SnS (Pnma) and the biaxial strain in the (001) plane needed for a target minimum direct gap

To find where the minimum direct gap of SnS (Pnma) comes to 1.97 eV, within 0.02 eV, we vary the biaxial strain in the (001) plane and calculate each setting with QSGW in VASP. We take the structures as relaxed with HSE06 and do not relax them again. We can compute the crystal only at -3, -1.5, 0 and +3 %.

A first calculation at 0 % yields 1.81 eV. We are below the target but cannot yet tell which way to move, so the next run uses -1.5 % and returns 1.73 eV.

A linear estimate places the target around +3.0 %. We take the nearest setting, +3 %, and obtain 1.97 eV. The value falls inside the tolerance around the target, which ends the search after three runs.